# Finding the biaxial strain in the (001) plane that sets the minimum direct gap of TiO2 (I4_1/amd)

Target: a minimum direct gap of 2.573 eV ± 0.010 eV for TiO2 (I4_1/amd). Setting varied: biaxial strain in the (001) plane. Method: PBEsol in VASP. Runs are available only at -2, -1, 0, +1 and +2 %.

At 0 %, the starting point, the result is 2.414 eV. The value falls short of the target. With a single point the direction is unknown, so the next run is at -1 %, giving 2.485 eV. The last two results, joined by a straight line, point to about -2.2 %. We run the nearest available setting, -2 %, and obtain 2.572 eV. The result matches the target of 2.573 eV within the tolerance, so the search stops after three runs.